We look for a Fermi velocity of 7.5 ×10⁵ m/s, to within 0.2 ×10⁵ m/s, among 11 crystals of space group F-43m that contain tin, calculating the candidates one by one with r2SCAN in VASP 6.6.1. The calculations start from structures that had already been relaxed with PBE.

Each candidate comes with a known mean atomic mass, as listed below.

| candidate | mean atomic mass (u) |
|---|---|
| CuAgPtSn | 121.3 |
| CoCuAgSn | 87.3 |
| MnCoNiSn | 72.8 |
| NiCu2Sn | 76.1 |
| MnAlCoSn | 64.9 |
| NiAu2Sn | 142.8 |
| CuAgPdSn | 99.1 |
| MnAlNiSn | 64.8 |
| AgPd2Sn | 109.9 |
| Au2PdSn | 154.8 |
| CuAgAuSn | 121.8 |

Previous results for crystals of space group F-43m that contain tin point to a simple trend, in which those with a higher mean atomic mass mostly also have a higher Fermi velocity. The choice of candidates follows this trend.

1. Our first choice is Au2PdSn. Its Fermi velocity is 9.1 ×10⁵ m/s.
2. To bring the result down, we choose CuAgPtSn, whose mean atomic mass is lower at 121.3 u. The calculation gives 10.4 ×10⁵ m/s.
3. CuAgPtSn takes us further from the target, which the rule of thumb does not predict. The mean atomic mass alone does not decide the outcome, so the search goes on. To bring the result down, we choose MnCoNiSn, whose mean atomic mass is lower at 72.8 u. The calculation gives 7.4 ×10⁵ m/s.

Its value matches the target of 7.5 ×10⁵ m/s within the tolerance, so this is the crystal the search was meant to find.